For Cs2AgBiBr6 (Fm-3m), the question is which pressure brings the mean nearest-neighbour distance to 2.90 Å within 0.01 Å. Calculations with LDA in GPAW were used to find out. It should be said that runs could only be carried out at 0, 1.5, 3 and 4.5 GPa, and no intermediate settings were considered.

I started at 0 GPa, which gives 2.94 Å. It is known that pressure usually brings the atoms closer together. As the result up to this point was too high, this pointed towards 3 GPa, which gave 2.86 Å. A straight line through the last two runs reaches the target at about 1.5 GPa. The nearest available setting is 1.5 GPa, which gives 2.90 Å. This is within the tolerance, so the search ended here.